### Locating the pressure at which Si (Cmcm) reaches a target density

Calculations with spline MEAM in LAMMPS 22 Jul 2025 determine at which pressure the density of Si (Cmcm) comes to 2.37 g/cm³ within 0.01 g/cm³. The available settings are limited to 0, 2, 4 and 6 GPa.

Our starting point is 4 GPa, with a result of 2.31 g/cm³. We know that pressure raises the density. As the present value is too low, the search continues with 6 GPa and obtains 2.37 g/cm³. This satisfies the tolerance, and the search concludes.